This search asks at which strain along [11-20] under uniaxial stress the mean nearest-neighbour distance of YSc5In2N8 (R3m) reaches 2.265 Å, within 0.002 Å. PBE calculations in the unnamed code answer it. The data set contains runs at 0, +1.5, +3 and +4.5 % only.

A first run at +4.5 % returns 2.253 Å. A value that is too low at the outermost setting leaves only one direction open. The search therefore tries +1.5 % next and obtains 2.277 Å.

The last two runs, joined by a straight line, point to about +3.0 %. The closest available setting, +3 %, gives 2.266 Å. The result is close enough to the target, and no further run is needed.

The table below gives each run in the sequence in which it took place.

```
strain (%)  mean nearest-neighbour distance (Å)
4.5                                       2.253
1.5                                       2.277
3                                         2.266
```